For WAs2 (C2/m), we seek the strain along [100] under uniaxial stress giving a mean nearest-neighbour distance of 2.5960 Å, with a tolerance of 0.0020 Å, from PET-OMat-S calculations carried out in UPET 0.3.1. Calculations are available only at -1.5, 0, +1.5 and +3 %.

The first run, at 0 %, gives 2.5697 Å. The value so far is too low. Since stretching a crystal usually moves its atoms apart, the next run used +1.5 %, which gave 2.5820 Å.

The linear estimate from the last two runs places the target near +3.2 %. We run at +3 %, the closest available setting, and obtain 2.5949 Å. This result lies within the tolerance, which ends the search after three runs.